Goal: find which of 13 crystals that contain tin has a band gap of 0.89 eV, within 0.10 eV. We calculate the band gap one candidate at a time with vdW-DF-cx in SIESTA 5.4.2. Before these calculations, another method, PBEsol, relaxes the crystal structures.

The mean atomic mass is already known for every candidate:

```
candidate,structure,mean atomic mass (u)
BaCa2Sn3O9,P4/mmm,47.84
Co3Au3Sn2,R-3m,125.64
Ba3SnO5,I4/mcm,67.86
HfSi2Ge2Sn3O16,Pmm2,41.33
BaSn3Pb2O9,P4/mmm,70.12
ZnSnO3,R32,46.42
SiGeSn2O8,Immm,38.84
GeSn,NiAs type,95.67
Sr2ZrSnO6,Pmm2,48.12
Ni3Sn2IN,R3m,79.20
MnCu2SnS4,I-42m,53.62
SnO2,P4_2/nmc,50.24
Sr2HfSnO6,P4/mmm,56.84
```

For crystals that contain tin, earlier results link a higher mean atomic mass to a smaller band gap in most cases. That guides which candidate comes next.

SiGeSn2O8 goes first, with a band gap of 1.24 eV. That is too high, so we move to a crystal with a higher mean atomic mass: Sr2ZrSnO6, at 48.12 u. It gives 2.48 eV. Sr2ZrSnO6 breaks the expected trend and moves the value away from the target. We note that the mean atomic mass is not everything and continue. Since the value is too high, we try GeSn, which has a higher mean atomic mass (95.67 u). Result: 0.00 eV. We fit a straight line to the last two results and find a mean atomic mass of about 78.61 u. Among the rest, Ni3Sn2IN (79.20 u) is nearest. It gives 0.00 eV. The result lies below the target. Next is Sr2HfSnO6, whose mean atomic mass is lower (56.84 u), and it yields 2.58 eV. From the last two results, a straight line places the target at a mean atomic mass of about 71.49 u. BaSn3Pb2O9, with 70.12 u, lies closest and yields 0.93 eV. This crystal fits 0.89 eV, so the search closes after six runs.